We looked for the biaxial strain in the (001) plane that brings the density of HfTi2O5 (Cm) to 6.19 g/cm³, with a tolerance of 0.02 g/cm³, using MACE-MPA-0 in MACE 0.3.16. The runs were limited to -2.4, -1.2, 0, +1.2 and +2.4 %, so no other settings were available to us.

At 0 %, the result is 6.03 g/cm³.
Since stretching a crystal usually lowers its density and our value was too low, it made sense to try -2.4 % next. That run gave 6.18 g/cm³.
That is within the tolerance, so the search stops here.